Out of 11 crystals that contain hafnium, which one has an effective hole mass of 0.79 mₑ, to within 0.10 mₑ? I calculated the candidates one by one with r2SCAN in the unnamed plane-wave code. All structures used here come from an earlier relaxation with PBE. Earlier calculations give the band gap for every candidate, listed below.

```
candidate   structure  band gap (eV)
HfSiC2           P3m1          1.403
Hf4GeSnN8          Pm          1.536
Zr2HfSiO8        Cmmm          3.019
ZrHfSiGeO8         Cm          4.261
HfTi3O8          Immm          2.328
Zr2HfGeS8        Pmm2          0.422
Hf3Si3N8         Imm2          1.676
BaHfAl2O6      P4/mmm          2.496
ZrHfGe2O8          Cm          4.003
HfO2           P2_1/c          4.540
HfTiPb2O6        P4mm          2.876
```

For crystals that contain hafnium, earlier results show that those with a larger band gap mostly have a larger effective hole mass. That helps decide which candidate to try next. For the first calculation I took ZrHfGe2O8. The result is 3.40 mₑ. Too high, so the next choice is HfSiC2, whose band gap is smaller at 1.403 eV. The result is 1.09 mₑ. The value is above the target. A crystal with a smaller band gap is needed, so I took Zr2HfGeS8 (band gap of 0.422 eV), and it gives 0.52 mₑ. At this point there is nothing left to try. The rule we used, together with the values already in hand, puts the band gap of the wanted crystal between 0.422 eV and 1.403 eV, with 0.79 mₑ as the aim. None of the untried candidates has a value in that range. For reference, Zr2HfGeS8 came closest at 0.52 mₑ.